For Si2GeN4 (Cc), the band gap depends on the biaxial strain in the (001) plane. Runs with GFN1-xTB in tblite 0.8.0 are used to find where it equals 3.69 eV, within 0.04 eV. Only the settings -2, -1, 0, +1 and +2 % can be computed.

We begin at +2 %. The result is 3.07 eV. With the first run at the edge of the range and its value too low, one side of the range is closed. The next run is at +1 %. Its value is 3.34 eV. A linear estimate from the last two runs puts the target near −0.3 %. We run at 0 %, the closest available setting, and obtain 3.54 eV. By a linear estimate, the target lies at about −0.7 %. The closest setting we can use is −1 %, which gives 3.69 eV. This lies within the tolerance. The search ends here.